For BaSn2PbS4 (C2/m), the biaxial strain in the (010) plane is to be found at which the minimum direct gap equals 0.939 eV within 0.005 eV. To this end, a series of calculations is performed in VASP with PBEsol. Runs were possible at 0, +0.5, +1 and +1.5 % only, and the discussion below is confined to these settings.

At +0.5 %, the initial calculation yields a value of 0.899 eV. The result is too low. Since one run alone does not indicate the direction in which to proceed, a further calculation follows at +1 %, which yields 0.936 eV. The result agrees with the target of 0.939 eV to within the tolerance, so no further runs are required.